The search covers 10 crystals that contain copper. The goal is an elastic constant C13 within 6.0 GPa of 68.2 GPa, computed with PBEsol in the unnamed plane-wave code for one candidate after another. Earlier calculations give the formation energy of each candidate:

\begin{tabular}{lr}
\hline
candidate & formation energy (eV/atom) \\
\hline
Ti2CoCuSb2 (R3m) & -0.3638 \\
CuRuMo2 (P4mm) & 0.2223 \\
Y3Zn2Cu (P4/mmm) & -0.3085 \\
Cu2SiSnP4 (I-4) & -0.0840 \\
In2CuSbSe2 (I-4m2) & -0.2417 \\
NbCu2Ir (P4/mmm) & -0.0203 \\
AlCuRu2 (I-4m2) & -0.0819 \\
InNi2Cu (P4/mmm) & -0.0800 \\
In2CuPSe2 (I-4m2) & -0.3364 \\
Cu2ZnSnS4 (I-42m) & -0.4945 \\
\hline
\end{tabular}

The choice follows a trend from earlier results for crystals that contain copper: where the formation energy is higher, the elastic constant C13 is mostly higher as well.

The search starts with AlCuRu2, which yields 214.3 GPa.

The value is too high. Moving to a lower formation energy, we take Cu2ZnSnS4, whose formation energy is -0.4945 eV/atom, and obtain 66.8 GPa.

This crystal is the one that was looked for, so the search ends after two runs.